The question is at which biaxial strain in the (001) plane the maximum zone-centre phonon frequency without LO shift of NbAs (I4_1md) reaches 267.26 cm⁻¹, within 2.00 cm⁻¹, and PBEsol calculations in GPAW 26.7.0 are used to find it. Runs are only possible at -2, -1, 0, +1 and +2 %, so the answer has to come from one of those settings.

The first run, at +2 %, gives 253.49 cm⁻¹. The first run used the setting at the very end of the range, and its result was too low, so the search continued with the settings on the only side left, beginning with 0 %. It gave 266.25 cm⁻¹. That meets the target within the tolerance, so we can stop here.